The density of Pd (fcc) is to be brought to 11.578 g/cm³ (tolerance 0.010 g/cm³) by varying the biaxial strain in the (001) plane. Each run uses PBE in VASP 6.6.1. Available settings for the runs: -3, -2, -1 and 0 %. No other values can be run.

First run at 0 %: 11.546 g/cm³.

Value too low at this point. Because stretching a crystal usually lowers its density, the correction points toward -1 %. Run at -1 %: 11.603 g/cm³. Between -1 % and 0 % there is no further setting, and the target 11.578 g/cm³ lies between their results without either being within tolerance. Nearest result: 11.603 g/cm³, from -1 %. Estimated crossing by straight line: about -0.6 %.